The density of Al3Ga5Se8 (P3m1) is to be brought to 4.411 g/cm³, with a tolerance of 0.010 g/cm³, by varying the biaxial strain in the (0001) plane. All values are obtained from r2SCAN+D3(BJ) calculations in the unnamed plane-wave code. Calculations can be carried out at the following settings only: -2, -1, 0, +1 and +2 %.

First, the calculation is carried out at 0 %. The result is 4.470 g/cm³. The next setting is fixed by the observation that stretching a crystal usually lowers its density. As the present value is too high, the run is made at +2 %. It gives 4.346 g/cm³. If the last two points are joined by a straight line, the target is met at roughly +1.0 %. At +1 %, the nearest setting that can be used, the result is 4.407 g/cm³. The result agrees with the target within the tolerance, so the search is stopped after three runs.